The goal is a band gap of 3.012 eV, within 0.070 eV, among 11 crystals that contain magnesium. The candidates are calculated one by one with PBEsol+U in VASP 6.6.1. Before these calculations, all structures were relaxed with PBEsol.

For guidance, the table below gives the known mean atomic mass of each candidate.

```
candidate      structure  mean atomic mass (u)
MgCoO2            Pmn2_1                  28.8
Mg4Te2SeS           Amm2                  57.9
BaMg2Hg3O6          C2/m                  73.6
MgGaAu             P-62m                  97.0
Mg3Zn2CdO6            Cm                  34.3
MgZnSnO4            Imma                  38.9
MgZnCd2Te4           I-4                 103.1
MgTi2NiO6             R3                  27.5
MgZnCd2Te2Se2         P1                  91.0
CaMgO2            Pmn2_1                  24.1
MgZnCd2Se4           I-4                  78.8
```

For crystals that contain magnesium, earlier results suggest that the mean atomic mass and the band gap mostly move in opposite directions, so those with a higher mean atomic mass tend to have a smaller band gap. This guides the choice.

1. Starting with MgZnCd2Se4, the band gap is 1.231 eV.
2. Below target. The next choice is CaMgO2, with a lower mean atomic mass of 24.1 u. Its result is 2.971 eV.

This crystal meets the tolerance, and the search closes after two runs.